The strain along [11-20] under uniaxial stress at which the density of ScB2 (P6/mmm) reaches 3.69 g/cm³, within 0.01 g/cm³, is sought by calculations with PBEsol in Quantum ESPRESSO. No settings other than -1, 0, +1 and +2 % were considered in the runs.

The search is started at -1 %, which gives 3.78 g/cm³.

It is known that stretching a crystal usually lowers its density. As the current value is too high, +1 % is run next and gives 3.72 g/cm³.

The target is estimated at about +2.0 % by a straight line through the last two points. A run at +2 %, the nearest available setting, gives 3.69 g/cm³.

With this, the tolerance is satisfied. In total, three runs were made.

All runs described above are listed below in the order in which they were made.

```
strain (%)  density (g/cm³)
-1                     3.78
1                      3.72
2                      3.69
```